Goal: find the biaxial strain in the (001) plane at which SrCaTi2O6 (Cmmm) has a strain normal to the plane of 1.55 % (±0.10 %). All runs used r2SCAN in the unnamed plane-wave code. Runs are only available at -2, -1, +1 and +2 %.

I started at -1 % and got 0.72 %. The value is too low, and since a crystal that is stretched in a plane usually gets thinner across it, the next run uses -2 %. It gives 1.50 %. That is close enough, so the search stops after two runs.